Selecting one of the crystals that contain oxygen by its band gap

This memo covers a search through 14 crystals that contain oxygen for a band gap of 6.33 eV, with a tolerance of 0.20 eV. I run B1WC calculations in VASP on one candidate at a time. Structural relaxation was done separately, with HSE06, before the calculations reported here. For each candidate I already have the mean atomic mass:

```
candidate,structure,mean atomic mass (u)
Ba2ZrGeO6,P4/mmm,53
CdSnO3,R-3,56
Ba2LaTaO6,R-3,69
SiO2,P6_3/mmc,20
BaSrO2,P-3m1,64
ZrSiO4,I4_1/amd,31
ZnGa2O4,spinel,38
TiSiO4,P2_1,23
Ba2ZrSnO6,P4/mmm,58
SrO,NiAs type,52
SiGeO4,P2_1,27
CdPbO3,R-3,74
VInO4,I4_1/a,38
Ba2ZrHfO6,P4/mmm,64
```

Earlier results for crystals that contain oxygen show that those with a higher mean atomic mass mostly have a smaller band gap. This relation guides the choice among the candidates. First run: SiO2, giving 7.21 eV. Since the result is above the target, I picked a crystal with a higher mean atomic mass: ZrSiO4, at 31 u. It gives 6.30 eV. The result meets the target value 6.33 eV, so this is the crystal I was looking for.